Tuning the lattice parameter a of Al2O3 (R-3c) by pressure

Runs with PBEsol in VASP 6.6.1 are used to find the pressure at which Al2O3 (R-3c) reaches a lattice parameter a of 4.69 Å. A deviation of up to 0.01 Å is accepted. The runs are limited to 0, 5, 10, 15 and 20 GPa.

The search begins with a run at 20 GPa, which gives 4.67 Å. The value so far is too low. We know that pressure usually shortens the lattice parameters. This points to 15 GPa as the next setting. It gives 4.69 Å. The tolerance is met, so the search ends. It took two runs in total.